Question: at what pressure is the mean nearest-neighbour distance of GaInHgSe4 (Aem2) equal to 2.4938 Å, within 0.0008 Å? Method: LDA calculations with SIESTA 5.4.2. The choice is limited to 0, 0.5, 1 and 2 GPa, the only settings at which runs can be made.

A first run at 0.5 GPa gives 2.4916 Å. So far the result is too low. We know that pressure usually brings the atoms closer together, so we move to 0 GPa and get 2.4956 Å. Neither 0 GPa nor 0.5 GPa lands within the tolerance, although their results lie on either side of 2.4938 Å. Of the two, 0 GPa comes closest, with 2.4956 Å. Linear interpolation suggests the target would be met at about 0.23 GPa.